### Worked example: which share of Te replaced by Se yields the wanted lattice parameter b for GeSn2Te4 (C2/m)

We want the share of Te replaced by Se at which GeSn2Te4 (C2/m) has a lattice parameter b of 3.94 Å. A deviation of up to 0.01 Å is acceptable. The calculations use HSE06 in the unnamed code. The allowed settings are 0, 25, 50, 75 and 100 %, and no others.

Step 1: run at 75 %. The value is 3.98 Å. The result is above the target. To learn which way the value moves, we run at 25 %. This gives 4.10 Å. From the last two points, a straight line predicts the target at roughly 92 %. We choose 100 %, which is closest. The result is 3.91 Å. The settings 75 % and 100 % are neighbours. The target 3.94 Å lies between their results. Neither result is within the tolerance, however. The closer of the two is 100 %, with 3.91 Å. A straight line between the two results reaches the target at about 89 %.